Finding a crystal with a chosen band gap among crystals of four elements

The question in this section is which of 10 crystals of four elements has a band gap of 1.0 eV, to within 0.2 eV. The band gap was calculated one candidate at a time with HSE06 in VASP. The crystal structures had already been relaxed with PBEsol before these calculations were done.

The mean atomic mass was already available for all the candidates and is listed below.

```
candidate,mean atomic mass (u)
ScTaPb2O6 (I4/m),74
AgMo2BiO8 (I-4),53
Mg3Sn2As2O2 (I4/mmm),55
Ba2ScTaO6 (Pmm2),60
MgZn2BeS4 (R3m),37
Si3GeN4O2 (P1),24
Ga2Tl2SeS3 (Pma2),90
LaCN2F (Cmcm),40
Ca3ZrHf2O9 (P4/mmm),47
CsKICl (P4/mmm),84
```

For crystals of four elements, earlier results suggest that a higher mean atomic mass usually goes with a smaller band gap. This trend helped to decide which candidate to try next.

1. For the first candidate, ScTaPb2O6, the band gap is 3.4 eV.
2. The value is above the target, so the next candidate has a higher mean atomic mass. This is Ga2Tl2SeS3 (90 u), which gives 1.1 eV.

Ga2Tl2SeS3 comes out at 1.1 eV, which meets the target of 1.0 eV, so two runs were enough.